Target: an elastic constant C11 of 282 GPa ± 20 GPa. Candidates: 12 crystals of space group Pm-3m. Method: PET-OMat-S, UPET, one candidate per run. Earlier calculations give the following values of mean nearest-neighbour distance for the candidates.

| candidate | mean nearest-neighbour distance (Å) |
|---|---|
| Ti4CN3 | 2.1362 |
| SiBi7 | 3.2180 |
| Zr3NbC4 | 2.3261 |
| TlCo3N | 2.1061 |
| Mn4P | 2.3804 |
| LuSc3N | 2.5090 |
| YB6 | 1.8275 |
| Sc3PbB | 2.5358 |
| ZnBi3N | 2.6802 |
| Ti3TlN | 2.2817 |
| GaFe3N | 2.0124 |
| SrP6 | 2.3354 |

For crystals of space group Pm-3m, previous results show that the elastic constant C11 is mostly lower where the mean nearest-neighbour distance is larger. The next candidate is chosen with this in mind.

1. First to be calculated is SrP6, with 21 GPa.
2. Below target. Next: YB6, smaller mean nearest-neighbour distance (1.8275 Å). Result: 433 GPa.
3. Estimate (straight line through the last two results): mean nearest-neighbour distance about 2.0136 Å. Nearest remaining: GaFe3N (2.0124 Å). Result: 320 GPa.
4. A straight line through the last two results puts the target at a mean nearest-neighbour distance of about 2.0746 Å. Of the remaining candidates, TlCo3N (2.1061 Å) comes nearest, and it gives 285 GPa.

The result matches the target of 282 GPa, so this crystal is the one looked for, found after four runs.